Among 11 crystals that contain sodium, we want one whose maximum zone-centre phonon frequency without LO shift is 308.4 cm⁻¹, within 70.0 cm⁻¹. The maximum zone-centre phonon frequency without LO shift is calculated for each candidate in turn, with PBEsol in VASP 6.6.1.

Here is the mean nearest-neighbour distance of each candidate, taken from earlier calculations:

```json
[
  {"candidate": "Na2LiPb (F-43m)", "mean nearest-neighbour distance (Å)": 3.1835},
  {"candidate": "Na2NbSbO6 (P4/mmm)", "mean nearest-neighbour distance (Å)": 2.1268},
  {"candidate": "Na3CaYSe4 (P-43m)", "mean nearest-neighbour distance (Å)": 2.7920},
  {"candidate": "NaSr2BrO6 (Fm-3m)", "mean nearest-neighbour distance (Å)": 2.0285},
  {"candidate": "NaBr (rock salt)", "mean nearest-neighbour distance (Å)": 2.9577},
  {"candidate": "Cs5NaSe3 (P-62m)", "mean nearest-neighbour distance (Å)": 3.2262},
  {"candidate": "Na2CdPb (F-43m)", "mean nearest-neighbour distance (Å)": 3.1832},
  {"candidate": "Na2PdC2 (P-3m1)", "mean nearest-neighbour distance (Å)": 1.9519},
  {"candidate": "NaAgO2 (C2/m)", "mean nearest-neighbour distance (Å)": 2.0982},
  {"candidate": "NaZn2TlF6 (Pmm2)", "mean nearest-neighbour distance (Å)": 2.1465},
  {"candidate": "Na2InH4ClO4 (P4/nmm)", "mean nearest-neighbour distance (Å)": 1.4102}
]
```

For crystals that contain sodium, earlier results point to a trend: as the mean nearest-neighbour distance goes up, the maximum zone-centre phonon frequency without LO shift mostly goes down. So a larger mean nearest-neighbour distance suggests a lower maximum zone-centre phonon frequency without LO shift, and we pick accordingly.

Our first run is on NaAgO2, which gives 578.5 cm⁻¹. Too high. Next is NaZn2TlF6, whose mean nearest-neighbour distance is larger at 2.1465 Å, and it gives 470.0 cm⁻¹. Above target, so on to Na3CaYSe4, where the mean nearest-neighbour distance is larger (2.7920 Å). It gives 262.6 cm⁻¹. This crystal fits the requirement, which wraps up the search after three runs.